Using HSE06 in VASP 6.6.1, we searched for the strain along [11-20] under uniaxial stress at which the band gap of CuCSN (P6_3mc) equalled 3.49 eV within 0.01 eV. Calculations were limited to the settings -4.5, -3, -1.5 and 0 %.

The first run, at -3 %, gave 3.40 eV. As the first value was too low and its trend unknown, a second run was made at -1.5 %, which gave 3.45 eV. From the last two runs, a linear estimate put the target at about -0.3 %. The nearest setting we could use was 0 %. It gave 3.49 eV. This was within the tolerance of the target, and the search ended after three runs.